# Tuning the volume per atom of ZrCoP2 (P4/nmm) by strain along [001] under uniaxial stress

At what strain along [001] under uniaxial stress is the volume per atom of ZrCoP2 (P4/nmm) equal to 14.28 Å³, within 0.01 Å³? We answer with MACE-MPA-0 runs in MACE 0.3.16. We may compute the crystal at 0, +1, +2 and +3 % and at no other setting.

At 0 %, the first run gives 14.21 Å³. With the value too low and given that stretching a crystal usually gives it more volume, the search moves to +1 %. Result: 14.28 Å³. Close enough to 14.28 Å³, within the tolerance. Done.